Search for the thickness of a film with (110) faces at which AgPS3 (C2/m) reaches a set electron affinity

Aim: the thickness of a film with (110) faces that brings the electron affinity of AgPS3 (C2/m) to 4.110 eV, within 0.001 eV. Method: vdW-DF-cx in SIESTA. All structures used here had first been relaxed with PBE. I can run the calculations only at the following settings: 5.7, 11.3, 17 and 22.6 Å.

My first calculation is at 17 Å, with a result of 4.108 eV.

This is too low. With only one run, I cannot tell which way to go, so I try 11.3 Å next. It gives 4.067 eV.

That was the wrong direction. Next I take 22.6 Å, on the other side, with a result of 4.110 eV.

This is within the tolerance, so I stop here.